Using SevenNet with SevenNet-0, we search for the pressure at which Lu2Ge2O5 (P-3m1) has a density of 7.249 g/cm³, to within 0.300 g/cm³. Runs can be done at 0, 3, 6, 9 and 12 GPa, but not at any setting in between or beyond.

A first calculation at 0 GPa yields 6.517 g/cm³. The value we have is too low, and we know that pressure raises the density. That points us to 3 GPa. This run gives 7.800 g/cm³. Between 0 GPa and 3 GPa, two neighbouring settings, the result crosses the target of 7.249 g/cm³, yet neither result is close enough to count. The best we can offer is 3 GPa, which gives 7.800 g/cm³. Linear interpolation places the target near 1.7 GPa.